The aim was a volume per atom of 10.880 Å³ for V2ZnO6 (C2/m), with a tolerance of 0.020 Å³, reached by varying the strain along [001] under uniaxial stress. All runs were done in VASP 6.6.1 at the r2SCAN level. Runs were available for -2, -1, 0, +1 and +2 %, and only for these.

A first run was made at 0 %. It gave 10.960 Å³. It is known that stretching a crystal usually gives it more volume. With the value too high, -1 % was chosen next and gave 10.881 Å³. The result lay within the tolerance of the target, so no further runs were made.